Our goal is to find, among 9 crystals of three elements, a crystal with a volume per atom of 13.930 Å³, to within 0.500 Å³. The volume per atom is calculated with LDA in VASP, one candidate at a time. We don't have to calculate the mean atomic mass. It is already known for all candidates:

```
candidate  structure  mean atomic mass (u)
Sn3PbS4        Pm-3m                 86.45
Co2IBr3        P-6m2                 80.75
In2AsP          R-3m                 83.88
IrPS          Pmn2_1                 85.08
ZnGa2O4       spinel                 38.40
GaInO3        Cmc2_1                 46.51
Mg3Zr3Tl2       Amm2                 94.42
In2AsP          P3m1                 83.88
Cd2PbO4       spinel                 70.86
```

Among crystals of three elements, earlier results show that a higher mean atomic mass mostly comes with a larger volume per atom. This guides which candidate we try next.

The first candidate is Co2IBr3, which gives 23.159 Å³. The result exceeds the target. The next choice, GaInO3, has a lower mean atomic mass of 46.51 u and gives 11.908 Å³. As the result falls short of the target, Cd2PbO4, with a higher mean atomic mass of 70.86 u, is calculated next and gives 14.202 Å³. Cd2PbO4 meets the target with 14.202 Å³. That took three runs.